At which biaxial strain in the (0001) plane does NbSiC2 (P3m1) have a mean nearest-neighbour distance of 1.9769 Å, within 0.0008 Å? We answer this question with PET-OMat-S calculations in UPET. For this question, the available settings are -2.4, -1.6, -0.8 and 0 %, and we cannot compute any values in between.

We begin with a run at 0 %, which gives 1.9808 Å.

So far the result is too high. We know that stretching a crystal usually moves its atoms apart. This points to -0.8 %, which yields 1.9771 Å.

This meets the target of 1.9769 Å within the tolerance, and the search finishes after two runs.